## Which of the crystals of two elements reaches the target density

Among 13 crystals of two elements, we look for a density of 8.0 g/cm³, within 0.3 g/cm³, and run BLYP+D3 in VASP 6.6.1 on one candidate at a time. The known mean atomic mass of all candidates appears in the table below.

```
candidate     structure  mean atomic mass (u)
CdO           rock salt                    64
MgTe           wurtzite                    76
GaAs        zinc blende                    72
GaP            wurtzite                    50
PtS2          CdI2 type                    86
HfO2             P2_1/c                    70
Li2Se      antifluorite                    31
LaTe          rock salt                   133
LiF           rock salt                    13
TiO2           P4_2/mnm                    27
TlF                Fmmm                   112
TaSe2         CdI2 type                   113
Re2C           P6_3/mmc                   128
```

The choice follows a trend in earlier results for crystals of two elements: a higher mean atomic mass usually comes with a higher density.

The search starts with Li2Se and yields 3.1 g/cm³. The value falls short, so we move to MgTe, with a higher mean atomic mass of 76 u. It returns 3.8 g/cm³. The result falls short of the target. We therefore pick TaSe2, whose mean atomic mass is higher at 113 u, and obtain 8.1 g/cm³. This crystal meets 8.0 g/cm³, and the search concludes.